**Looking among films with (11-20) faces for one with the wanted surface energy**

Among 13 films with (11-20) faces, I looked for one with a surface energy of 2.80 J/m² to within 0.09 J/m². The calculations were done with MACE-MPA-0 in MACE, one candidate at a time. Earlier calculations give the mean nearest-neighbour distance for every candidate, as follows:

| candidate | crystal structure | film | mean nearest-neighbour distance (Å) |
|---|---|---|---|
| VReB4(11-20) | P-6m2 | 5.7 Å | 1.85 |
| AlInAsP(11-20) | P3m1 | 8.1 Å | 2.44 |
| Ni(11-20) | hcp | 3.7 Å | 2.37 |
| CoAg(11-20) | WC type | 5.4 Å | 2.47 |
| LuZrHf2(11-20) | P-6m2 | 8.1 Å | 3.07 |
| Ga2InB2Sb5(11-20) | R3m | 4.1 Å | 2.40 |
| RbLuSO(11-20) | R3m | 5.5 Å | 2.44 |
| ScInO3(11-20) | R3c | 8.2 Å | 2.07 |
| MoB2(11-20) | R-3m | 6.0 Å | 1.90 |
| Al3In2P5(11-20) | R3m | 8.0 Å | 2.40 |
| Zr2Hf2CN3(11-20) | P-3m1 | 4.7 Å | 2.13 |
| Ga3AlN4(11-20) | P3m1 | 8.0 Å | 1.89 |
| CuSn(11-20) | NiAs type | 8.2 Å | 2.62 |

For films with (11-20) faces, earlier results suggest that the mean nearest-neighbour distance and the surface energy mostly move in opposite directions: a larger mean nearest-neighbour distance tends to mean a lower surface energy. I chose the candidates with this in mind.

The first calculation, for CuSn(11-20), gave 0.68 J/m².

That is too low, so the next candidate has a smaller mean nearest-neighbour distance: VReB4(11-20), with 1.85 Å. It gave 2.76 J/m².

That matches the target of 2.80 J/m² within the tolerance, so this is the crystal I was looking for. It took two runs to find it.